It was to be determined which of 15 crystals that contain carbon has a volume per atom of 16.72 Å³ within 0.50 Å³. Candidates were calculated one after the other using the unnamed plane-wave code at the PBE level.

For all candidates, the mean atomic mass was known beforehand. The values are given below.

<table>
<tr><th>candidate</th><th>structure</th><th>mean atomic mass (u)</th></tr>
<tr><td>AgPtC2N2</td><td>Immm</td><td>59.2</td></tr>
<tr><td>CoC</td><td>R-3m</td><td>35.5</td></tr>
<tr><td>Si7C</td><td>Pm</td><td>26.1</td></tr>
<tr><td>ZnC2</td><td>I4_1/amd</td><td>29.8</td></tr>
<tr><td>SiC2</td><td>rutile</td><td>17.4</td></tr>
<tr><td>Si3C2</td><td>P6_3/mmc</td><td>21.7</td></tr>
<tr><td>Ba2TaC2</td><td>P-6m2</td><td>95.9</td></tr>
<tr><td>Zr2NbC2</td><td>P6/mmm</td><td>59.9</td></tr>
<tr><td>ZrC</td><td>P4/nmm</td><td>51.6</td></tr>
<tr><td>Na2CO3</td><td>P6_3/mmc</td><td>17.7</td></tr>
<tr><td>Zr2C</td><td>R-3m</td><td>64.8</td></tr>
<tr><td>Sc3C</td><td>I4/mmm</td><td>36.7</td></tr>
<tr><td>SbC2</td><td>fluorite</td><td>48.6</td></tr>
<tr><td>RuC2</td><td>P6/mmm</td><td>41.7</td></tr>
<tr><td>B2C</td><td>P-6m2</td><td>11.2</td></tr>
</table>

Among crystals that contain carbon, a higher mean atomic mass has mostly been found together with a larger volume per atom in earlier results. The choice of the next candidate is guided by this.

The first candidate was Na2CO3, for which a volume per atom of 12.76 Å³ was obtained.

Since the last result was too low, a candidate with a higher mean atomic mass was taken. For Sc3C (36.7 u), 16.94 Å³ was obtained.

This crystal meets the tolerance and is recorded as the result of the search, which required two runs.